**Finding the biaxial strain in the (001) plane that gives AlInAsP (Pmm2) a chosen density**

The question is which biaxial strain in the (001) plane brings the density of AlInAsP (Pmm2) to 4.34 g/cm³, within 0.01 g/cm³. Runs with PBEsol in VASP 6.6.1 are used to find it. Only the settings -1.5, -0.75, 0, +0.75 and +1.5 % are accessible in the calculations.

Starting at 0 %, the calculation returns 4.28 g/cm³.

It is known that stretching a crystal usually lowers its density. With the current value too low, this fixes the side on which the next setting lies. The run at -0.75 % gave 4.31 g/cm³.

A straight line through the last two runs reaches the target at about -1.50 %. The nearest available setting is -1.5 %, which gives 4.34 g/cm³.

The target was 4.34 g/cm³, and this result lies within the tolerance. The search therefore ends.

The complete set of runs is given below in the order of execution.

```json
[
  {"strain (%)": 0, "density (g/cm³)": 4.28},
  {"strain (%)": -0.75, "density (g/cm³)": 4.31},
  {"strain (%)": -1.5, "density (g/cm³)": 4.34}
]
```